**Picking a crystal from crystals that contain platinum by its band gap**

Which of 10 crystals that contain platinum had a band gap of 0.9 eV, within 0.1 eV? To find out, we calculated the band gap of one candidate at a time, using LDA (VWN) in FLEUR MaX-R8.1. We did not relax the structures in this step. They had already been relaxed with r2SCAN+D3(BJ). For every candidate, the mean atomic mass was known in advance. It is given in the table below.

```
candidate  structure  mean atomic mass (u)
Pt3TeSe5        P3m1                   123
TaPtS4          P2/m                    84
PtSe2      CdI2 type                   118
PtSnS4          P2/m                    74
HfPtS4          P3m1                    84
PtSn3S8        P-3m1                    67
PtSnSe2S2       P2/m                    89
PtO2       CdI2 type                    76
PtS2       CdI2 type                    86
Pt3Te4Se2         R3                   139
```

We used a trend seen in earlier results for crystals that contain platinum: those with a higher mean atomic mass mostly had a smaller band gap. This guided which candidate we picked.

The first candidate was Pt3Te4Se2, and its band gap came out as 0.0 eV. We were below the target. Following the rule of thumb, we tried PtSnSe2S2, whose mean atomic mass of 89 u is lower. The result was 0.7 eV. This was too low, so next we chose a crystal with a lower mean atomic mass: TaPtS4, whose mean atomic mass is 84 u. It gave 0.0 eV. With TaPtS4 the value went the wrong way, even though the rule of thumb said otherwise. The mean atomic mass was clearly not the only factor. We kept searching. Since the value was too low, the next candidate needed a lower mean atomic mass. We took PtSn3S8 (67 u), which gave 1.3 eV. From a linear estimate through the last two points, the target lay near a mean atomic mass of 72 u. The nearest candidate left was PtSnS4, with 74 u. Its result was 0.9 eV. Since this matched the target of 0.9 eV closely enough, we had found the crystal we wanted.